Which of 12 crystals of space group R3m has an effective hole mass of 0.17 mₑ, within 0.03 mₑ? The effective hole mass is calculated for one candidate at a time, with PBE in VASP 6.6.1.

Earlier calculations provide the minimum direct gap of all candidates. They are collected in the table below.

```
candidate    minimum direct gap (eV)
ZrSi6C7                          1.0
Al2SbP                           0.3
AlAuAsBr                         0.9
Tl3SbS3                          1.6
Al2GaIn2P5                       1.0
Y2Al2BN5                         1.7
Mg3PbTe2Se2                      1.3
Zn3PbS4                          1.3
ZnPbTe2                          1.4
YTlSeS                           2.2
Mg2ZnHgTe4                       0.6
BaCaSO                           2.6
```

Earlier results for crystals of space group R3m suggest a rule. A larger minimum direct gap mostly comes with a larger effective hole mass. Candidates were chosen with this in mind.

The first candidate is Tl3SbS3. Its effective hole mass is 0.51 mₑ.

This is too high. A crystal with a smaller minimum direct gap is next. This is Mg3PbTe2Se2, with a minimum direct gap of 1.3 eV. It gives 0.36 mₑ.

The last two results define a straight line. It reaches the target near a minimum direct gap of 0.9 eV. AlAuAsBr, with 0.9 eV, is closest. It yields 0.29 mₑ.

The result is too high. The next crystal, Mg2ZnHgTe4, has a smaller minimum direct gap of 0.6 eV. It yields 0.18 mₑ.

This crystal is the one sought. The search needed four runs in total.